Runs with PET-OMAD-S in UPET 0.3.1 were used to locate the biaxial strain in the (001) plane at which the mean nearest-neighbour distance of K3TaO8 (I-42m) equals 1.841 Å to within 0.001 Å. We can run the calculations at -1.5, -0.75, 0, +0.75 and +1.5 % and at no other setting.

At 0 %, the first calculation gives 1.835 Å.

So far the value is too low. The next setting follows from the fact that stretching a crystal usually moves its atoms apart, which points to +1.5 %. Its result is 1.841 Å.

That meets the target within the tolerance, and the search ends there.